### Searching crystals that contain tantalum for a wanted density

Here we search among crystals. There are 10 crystals that contain tantalum to choose from. We want a density of 11.294 g/cm³ (within 0.300 g/cm³). Each calculation uses the unnamed code with PBEsol and covers one candidate. The mean atomic mass needs no new calculation. Here are the known values for all candidates.

| candidate | mean atomic mass (u) |
|---|---|
| Hf2Ta3C5 (Immm) | 96.0 |
| LiTaAlP3 (Ama2) | 51.3 |
| TiTa2CN2 (Pm) | 75.0 |
| Ba3Sr2Ta2Nb2O15 (P3m1) | 57.3 |
| Ta2WMo (Heusler) | 160.4 |
| Ta2NbP3 (P-3m1) | 91.3 |
| Ta4FeTe4Se4 (F-43m) | 123.5 |
| TaNbPd2 (Pccm) | 121.7 |
| Ba2TaBiO6 (Pmm2) | 76.1 |
| TaWC2 (P-6m2) | 97.2 |

For crystals that contain tantalum, past results show a trend. When the mean atomic mass is higher, the density is mostly higher as well. We let this guide the search.

The first candidate is TaNbPd2. Its density comes out at 12.515 g/cm³. Too high, so the next pick has a lower mean atomic mass. That is Hf2Ta3C5, at 96.0 u, and it comes out at 13.984 g/cm³. With Hf2Ta3C5, we got further from the target, not closer. The rule of thumb failed here. Other factors matter besides the mean atomic mass. The search continues. Since the value exceeds the target, the next candidate should have a lower mean atomic mass. This is TiTa2CN2, at 75.0 u, which yields 11.212 g/cm³. That is our crystal. In total we made three runs.